So, for TiNbW2C4 (Pmm2): which pressure brings its lattice parameter b to 5.638 Å, to within 0.003 Å? We'll work it out with LAK, using VASP. We can only run it at 0, 5, 10 and 15 GPa, so those are the settings to pick from.

Starting at 0 GPa, we get 5.662 Å. The value so far is too high, and we know that pressure usually shortens the lattice parameters. That points us to 5 GPa, which gives 5.639 Å. So we're within the tolerance, and that ends the search.